Formation energy across crystals of space group Cmmm: locating a wanted value

This search goes through 10 crystals of space group Cmmm to find one whose formation energy is -2.191 eV/atom, within 0.100 eV/atom. Candidates are run one at a time with r2SCAN in VASP 6.6.1. Earlier calculations have already provided the mean nearest-neighbour distance of these candidates. They are listed here.

\begin{tabular}{lr}
\hline
candidate & mean nearest-neighbour distance (Å) \\
\hline
Hf3CN2 & 2.2666 \\
MgTa2O6 & 1.9506 \\
Nb5B6 & 2.0983 \\
VAlO4 & 1.8637 \\
Pd2PbO3 & 2.1361 \\
Al6CuPt3Ir2 & 2.6270 \\
Ag9AuBi2 & 2.9197 \\
ScAsO4 & 1.8687 \\
Al4CuRu & 2.5734 \\
VW3O8 & 1.9533 \\
\hline
\end{tabular}

In earlier results for crystals of space group Cmmm, the formation energy has mostly been higher where the mean nearest-neighbour distance is larger, so the mean nearest-neighbour distance serves as a guide for picking candidates. We start with Nb5B6, which gives -0.846 eV/atom. That is too high, so the next candidate has a smaller mean nearest-neighbour distance: VAlO4, with 1.8637 Å. It gives -2.812 eV/atom. A linear estimate based on the last two results points to a mean nearest-neighbour distance of about 1.9378 Å. The nearest candidate still available is MgTa2O6, with 1.9506 Å. It gives -3.116 eV/atom. Here the rule of thumb fails: the result for MgTa2O6 lies further from the target. The mean nearest-neighbour distance is only part of the picture, and the search continues. Since the value is too low, we pick VW3O8, whose mean nearest-neighbour distance is larger at 1.9533 Å. The calculation gives -2.250 eV/atom. This is the crystal the search was looking for.